# Identifying one of the crystals that contain hafnium with a specified density of states near the Fermi level

Of 13 crystals that contain hafnium, the one whose density of states near the Fermi level equals 0.52 states/eV per atom to within 0.03 states/eV per atom is to be identified. Calculations are done singly, with PBE using CP2K. The table below lists the mean nearest-neighbour distance of the candidates, taken from previous calculations.

\begin{tabular}{lr}
\hline
candidate & mean nearest-neighbour distance (Å) \\
\hline
HfCo2Si2 (I4/mmm) & 2.366 \\
Hf2TaC2N (P3m1) & 2.245 \\
SrHf7 (Pmm2) & 3.125 \\
HfC (NiAs type) & 2.357 \\
MgHf4Pt (C2/m) & 2.942 \\
HfCoIr2Si4 (Pm) & 2.373 \\
HfMoC (P3m1) & 2.191 \\
ZrHfNb2MoN5 (Imm2) & 2.186 \\
Hf4WC5 (R-3m) & 2.266 \\
HfSb (CsCl type) & 3.081 \\
HfPtSi2 (Pmma) & 2.573 \\
Hf4CN3 (C2/m) & 2.258 \\
HfTi2MoC4 (P2/m) & 2.182 \\
\hline
\end{tabular}

For crystals that contain hafnium, previous results indicate that the density of states near the Fermi level is mostly higher when the mean nearest-neighbour distance is larger. This is used to order the candidates. For SrHf7, the first candidate, the calculation gave 0.88 states/eV per atom. The value lies above the target. The next calculation was for HfPtSi2, which has a smaller mean nearest-neighbour distance (2.573 Å), and the result was 0.50 states/eV per atom. The result for HfPtSi2, 0.50 states/eV per atom, meets the target. It was found after two runs.